**Searching over pressure for a target volume per atom in SrCN2 (R-3m)**

The task is to find the pressure at which SrCN2 (R-3m) has a volume per atom of 16.06 Å³. A result within 0.09 Å³ counts. We use TPSS in VASP. We can only run the calculation at a fixed set of settings. These are 0, 2, 4, 6 and 8 GPa.

Our starting point is 0 GPa. There the value is 17.51 Å³. We are too high at the moment. Recall that pressure lowers the volume per atom. This points us to 4 GPa, which gives 16.45 Å³. Fit a straight line to the last two points. The target falls at roughly 5.5 GPa. So we run at 6 GPa, the nearest setting. We get 16.03 Å³. That meets the tolerance. No further runs are needed.